**Selection by minimum direct gap among crystals of space group R3m**

Among 9 crystals of space group R3m, one with a minimum direct gap of 2.3 eV, within 0.1 eV, is sought. The minimum direct gap is calculated for one candidate at a time at the PBE level with VASP. The following table gives the mean atomic mass of each candidate, which is known in advance.

| candidate | mean atomic mass (u) |
|---|---|
| LiNbO3 | 29.57 |
| NaYTeSe | 79.62 |
| BaPbSeS | 113.89 |
| Cs2SnI3Cl3 | 96.84 |
| Mg2PBr | 39.87 |
| Cd7Te5Se2 | 113.06 |
| CdSn4Te4S | 112.97 |
| KIO3 | 42.80 |
| ZrSi2GeO8 | 29.00 |

In previous results for crystals of space group R3m, the mean atomic mass and the minimum direct gap tend to move in opposite directions, so a higher mean atomic mass is taken to indicate a smaller minimum direct gap when candidates are selected. The search begins with ZrSi2GeO8, for which a minimum direct gap of 3.8 eV is calculated. Since this result is too high, a crystal with a higher mean atomic mass is selected next: NaYTeSe, with 79.62 u, which gives 2.2 eV. The target of 2.3 eV is thus met by this crystal, and no further candidates were examined.